Matching a target effective electron mass within a set of crystals that contain oxygen

We search 9 crystals that contain oxygen for an effective electron mass of 0.65 mₑ, within 0.03 mₑ, and calculate the effective electron mass for one candidate at a time with WC in Quantum ESPRESSO. The calculations use crystal structures that we relax beforehand with PBE.

The following table shows the band gap of the candidates, which earlier calculations provide.

| candidate | band gap (eV) |
|---|---|
| HfAl2PbO6 (Imm2) | 3.1 |
| ZrHfGe2O8 (I-4) | 3.8 |
| Ba2Bi2O5 (P2_1/c) | 2.1 |
| SrCaZr2Nb4O16 (C2) | 3.1 |
| Ba2ZrTiO6 (Amm2) | 2.8 |
| AlInCdO4 (R3m) | 0.8 |
| Sc2AlInO6 (Cm) | 3.0 |
| La2ScAlO6 (P4/mmm) | 2.9 |
| LaAlO3 (cubic perovskite) | 3.4 |

Among crystals that contain oxygen, a larger band gap mostly goes with a larger effective electron mass, according to earlier results. This guides which candidate I pick next. We start with Ba2ZrTiO6, whose effective electron mass comes out at 0.70 mₑ. Because the result is too high, we move to a smaller band gap and choose Ba2Bi2O5 (2.1 eV). Its result is 0.65 mₑ. The result falls within the tolerance, so this is the crystal the search is after.